We have 13 crystals that contain lithium to choose from. We want one with an effective hole mass of 0.56 mₑ, give or take 0.03 mₑ. Each candidate is calculated in turn with PBEsol in GPAW 26.7.0.

First, the minimum direct gap of every candidate. Earlier calculations give these values:

| candidate | minimum direct gap (eV) |
|---|---|
| NaLiAs2Se4 (Cm) | 0.573 |
| Na3LiS4 (P-6m2) | 1.050 |
| LiAg2BrCl2 (P3m1) | 1.667 |
| Na2Li2TeSe (R3m) | 2.079 |
| Li2CdSiSe4 (I-4) | 2.450 |
| Cs2LiGaCl6 (P4/mmm) | 0.969 |
| Li9BiSb2 (Immm) | 0.701 |
| LiZnAs (half-Heusler) | 0.654 |
| NaLiSe (P4/nmm) | 2.440 |
| Li2ZnSnS4 (Pc) | 2.187 |
| LiGaS2 (R-3m) | 1.530 |
| KLiCdTe2 (I-4m2) | 1.354 |
| NaLi5Sb2 (P3m1) | 1.365 |

We can lean on earlier results for crystals that contain lithium. In those, crystals with a larger minimum direct gap mostly had a larger effective hole mass. The choice follows this trend.

Our first calculation is for Li2ZnSnS4. It gives 0.72 mₑ. Too high. The next candidate should have a smaller minimum direct gap. We choose Na2Li2TeSe, whose minimum direct gap is 2.079 eV, and get 0.60 mₑ. The result is too high. We move to a smaller minimum direct gap and take LiAg2BrCl2 (1.667 eV). It gives 0.74 mₑ. The rule of thumb fails for LiAg2BrCl2. Its result is further from the target. Other things matter besides the minimum direct gap. We go on. We are above the target. So we look for a smaller minimum direct gap. NaLi5Sb2, at 1.365 eV, gives 0.42 mₑ. The linear estimate from the last two results is a minimum direct gap of about 1.497 eV. LiGaS2, at 1.530 eV, is the nearest one left. Its result is 0.56 mₑ. It meets the target within the tolerance. We have found our crystal.